For WSiN2 (P3m1), the thickness of a film with (11-20) faces is sought at which the mean nearest-neighbour distance comes to 1.814 Å within 0.001 Å. The runs use MACE-MPA-0 in MACE. Calculations are available only at the following settings: 4.3, 5.8, 7.2 and 8.7 Å.

The first run, at 4.3 Å, gives 1.808 Å.

Because the first setting lay at the limit of the range and the value came out too low, only one side is left to search. The run at 5.8 Å gives 1.814 Å.

The value falls inside the tolerance around the target, 1.814 Å, and the search ends.